The following question is considered: which of 9 crystals of two elements has a density of 5.94 g/cm³, within 0.50 g/cm³? The density is obtained with LDA in VASP 6.6.1, one candidate after another. The following table gives the mean atomic mass of the candidates, which is available before any calculation is made.

```
candidate   structure  mean atomic mass (u)
HgTe             Cmcm                   164
AuPd          WC type                   152
TiSi2          P6/mmm                    35
CuO2             Cmcm                    32
Cs3Hg      Cu3Au type                   150
SmBr2        fluorite                   103
CuCl         wurtzite                    49
CuO4            Pm-3m                    26
ReTc          WC type                   142
```

Among crystals of two elements, earlier results indicate that the density is mostly higher where the mean atomic mass is higher. The candidates are selected with this in mind.

The first candidate is ReTc, for which a density of 16.66 g/cm³ is obtained. Since the value exceeds the target, a candidate with a lower mean atomic mass is chosen, namely CuO2 (32 u). The calculation yields 6.00 g/cm³. This crystal meets the target of 5.94 g/cm³ within the tolerance and is thus the one that was sought. The search required two runs.